The question: which of 8 crystals with the zinc-blende structure has a band gap of 1.465 eV, within 0.100 eV? The band gap is calculated with PBEsol+D3 in SIESTA, one candidate at a time.

The candidates and their known mean atomic mass:

| candidate | mean atomic mass (u) |
|---|---|
| CdO | 64 |
| AlP | 29 |
| MgSe | 52 |
| AlSb | 74 |
| AlN | 20 |
| InSb | 118 |
| InAs | 95 |
| AlAs | 51 |

Among crystals with the zinc-blende structure, a higher mean atomic mass mostly goes with a smaller band gap. Earlier results show this. It guides which candidate to try next.

1. We start with AlSb. The result is 1.188 eV.
2. The result is too low. CdO has a lower mean atomic mass, namely 64 u. It comes out at 0.000 eV.
3. The rule of thumb does not hold for CdO. Its result moved away from the target. Clearly, the mean atomic mass is not the only factor. We are below the target. We pick a crystal with a lower mean atomic mass. That is AlP, with 29 u, and it gives 1.425 eV.

So AlP is the answer: it gives 1.425 eV. The search used three runs.